Calculations with PBE+D3(BJ), performed in VASP 6.6.1, are used to determine the biaxial strain in the (0001) plane at which W4TeSe7 (P3m1) attains an effective hole mass of 0.846 mₑ, to within 0.020 mₑ. The set of settings at which calculations were possible is limited to 0, +1, +2 and +3 %.

The search begins at +1 %, where the value obtained is 1.057 mₑ. The result exceeds the target, but one run alone does not show which way to move. A second run at +3 % gives 0.859 mₑ. The result is therefore within the tolerance, and the search concludes.